Which of 10 crystals of space group I-4m2 has a formation energy of -1.037 eV/atom, within 0.090 eV/atom? To answer this, the formation energy is computed with SOGGA, using VASP 6.6.1, for one candidate at a time.

Values of the mean nearest-neighbour distance for the candidates are known from earlier calculations and are collected below.

```
candidate	mean nearest-neighbour distance (Å)
Zr4CN2	2.243
Ti4CN2	2.056
ZrHfSiGeO8	1.760
MgZn2SeS2	2.366
Hf2SiGeO8	1.757
Zn2CdSeS2	2.378
Hf4CN2	2.216
Nb4CN2	2.146
Zr2SiGeO8	1.762
Zn2BeSeS2	2.245
```

For crystals of space group I-4m2, earlier results show a general trend: where the mean nearest-neighbour distance is larger, the formation energy is mostly higher. This trend guides the choice. The first candidate is Zn2BeSeS2, whose formation energy comes out as -0.763 eV/atom. This is too high, so the next candidate should have a smaller mean nearest-neighbour distance: Nb4CN2, with 2.146 Å. It gives -1.015 eV/atom. That result is within the tolerance, so this is the crystal that was sought.